Setting the volume per atom of CuGe4Te2Se3 (I4mm) by variation of pressure

Task: find the pressure at which CuGe4Te2Se3 (I4mm) has a volume per atom of 22.1 Å³ (tolerance 0.1 Å³). Calculations are run with PET-OMat-S in UPET. Runs are possible only at the following settings: 0, 1, 2, 3 and 4 GPa.

The first run is made at 0 GPa. Result: 23.8 Å³. Because pressure lowers the volume per atom, and the value obtained so far is too high, the search was moved to 2 GPa. This run gave 22.8 Å³. By a straight line through the two latest results, the target lies at about 3.4 GPa. The run at 3 GPa, nearest to it, gives 22.4 Å³. A straight line through the last two runs reaches the target at about 3.7 GPa. The nearest available setting, 4 GPa, gives 22.0 Å³. This falls within the tolerance, so no further settings were tried.

A record of all runs, in chronological order, is given below.

| pressure (GPa) | volume per atom (Å³) |
|---|---|
| 0 | 23.8 |
| 2 | 22.8 |
| 3 | 22.4 |
| 4 | 22.0 |